### A search by density among crystals of space group R-3m

We search 12 crystals of space group R-3m for one whose density equals 16.550 g/cm³ within 0.300 g/cm³. Each candidate in turn gets a calculation with MACE-MPA-0 in MACE.

The known mean atomic mass of all candidates appears in the following table.

| candidate | mean atomic mass (u) |
|---|---|
| Zr4C3N | 51.87 |
| Ni3Pd2 | 77.78 |
| Sc2AlGa2N5 | 32.64 |
| NbW4 | 165.65 |
| MgNi4O8 | 29.77 |
| Al2FeCoAs2 | 53.10 |
| AlRuBi2O6 | 64.20 |
| BaSrO2 | 64.24 |
| Au3Pd3Sn2 | 143.45 |
| Eu2Al3Ga | 75.76 |
| Mg5TeS4 | 37.74 |
| In2Ni3Cu3 | 74.54 |

Earlier results for crystals of space group R-3m guide the search. In these crystals, the density is mostly higher when the mean atomic mass is higher.

1. The search starts with Ni3Pd2, whose density comes out as 9.986 g/cm³.
2. Too low, so we pick a crystal with a higher mean atomic mass, namely Au3Pd3Sn2 at 143.45 u. It yields 12.976 g/cm³.
3. Since the value is too low, we choose NbW4, with a higher mean atomic mass of 165.65 u. The calculation gives 16.745 g/cm³.

This value meets the target of 16.550 g/cm³, so the search has found its crystal.